# Finding the biaxial strain in the (0001) plane that gives Ru4Si3Ge (R3) a chosen volume per atom

At what biaxial strain in the (0001) plane does the volume per atom of Ru4Si3Ge (R3) come to 12.99 Å³, within 0.04 Å³? I answered this with PET-OMAD-S+D3(BJ) calculations in UPET 0.3.1. Because the available runs cover just -1.5, 0, +1.5 and +3 %, the question can only be answered to the resolution of these settings.

Starting at 0 % gives a value of 12.75 Å³.

It is known that stretching a crystal usually gives it more volume. As the result up to this point was too low, this pointed towards +3 %, which gave 13.27 Å³.

The last two runs, joined by a straight line, point to about +1.4 %. At +1.5 %, the closest setting to that, the value is 13.00 Å³.

This lies close enough to the target of 12.99 Å³, and the search was therefore stopped after three runs.